# Determination of the biaxial strain in the (0001) plane at which SiC (R3m) attains a given density

For SiC (R3m), the density depends on the biaxial strain in the (0001) plane. The aim is to find the setting that gives 3.220 g/cm³ within a tolerance of 0.006 g/cm³, and PET-OMat-S calculations in UPET 0.3.1 are used for this. It is assumed that runs are possible at -1, -0.5, 0, +0.5 and +1 % and at no other settings.

The first run, at +1 %, gives 3.119 g/cm³.

The next setting is fixed by the observation that stretching a crystal usually lowers its density. As the present value is too low, the run is made at +0.5 %. It gives 3.147 g/cm³.

A straight line through the last two runs reaches the target at about -0.80 %. The nearest available setting is -1 %, which gives 3.233 g/cm³.

The results at -1 % and +0.5 % bracket the target. A run is therefore made at 0 %, between the two, and 3.175 g/cm³ is found.

As the target lies between the outcomes at -1 % and 0 %, the next run is placed at -0.5 %. This yields 3.204 g/cm³.

The search is ended without success. Although 3.220 g/cm³ is bracketed by the results for -1 % and -0.5 %, both lie outside the tolerance. The best available setting is -1 %, with 3.233 g/cm³, while interpolation suggests that the target would be reached at about -0.78 %.